**Tuning the lattice parameter a of Sb2TeSe2 (R3m) by share of Se replaced by S**

At which share of Se replaced by S does Sb2TeSe2 (R3m) have a lattice parameter a of 6.9647 Å, within 0.0080 Å? This is determined with r2SCAN+D4 calculations in VASP. Runs are possible only at 0, 25, 50 and 100 %.

Run 1 is at 50 %: 7.0518 Å.

The value is above target. To find the direction, the next run is at 100 %: 6.9660 Å.

The target is met within the tolerance, which ends the search.